## Matching a required maximum zone-centre phonon frequency without LO shift within crystals with the rock-salt structure

Among 9 crystals with the rock-salt structure, one with a maximum zone-centre phonon frequency without LO shift of 501.4 cm⁻¹, within 20.0 cm⁻¹, is sought. Calculations use PW91 in GPAW, one candidate per run.

Volume per atom for each candidate, from earlier calculations:

| candidate | volume per atom (Å³) |
|---|---|
| BiTe | 34.2 |
| LaTe | 34.0 |
| TaC | 11.2 |
| ZrC | 13.0 |
| LaSe | 28.4 |
| MoC | 10.4 |
| PbSe | 29.8 |
| CeTe | 32.1 |
| LaS | 25.4 |

The choice of candidate follows a trend seen in earlier results for crystals with the rock-salt structure. There, a larger volume per atom mostly comes with a lower maximum zone-centre phonon frequency without LO shift. Starting with BiTe, the calculated maximum zone-centre phonon frequency without LO shift is 92.8 cm⁻¹. The last value is too low. Moving to a smaller volume per atom, the next candidate is TaC, with 11.2 Å³. It gives 537.7 cm⁻¹. Joining the last two results by a straight line gives a volume per atom of roughly 13.1 Å³ for the target. The closest candidate left is ZrC, with 13.0 Å³. It gives 413.8 cm⁻¹. After three runs, the search ends with no crystal found. On the evidence and the guiding rule, the required volume per atom lies between 11.2 Å³ and 13.0 Å³, and no remaining candidate has a volume per atom in that range. The nearest value obtained was that of TaC, 537.7 cm⁻¹.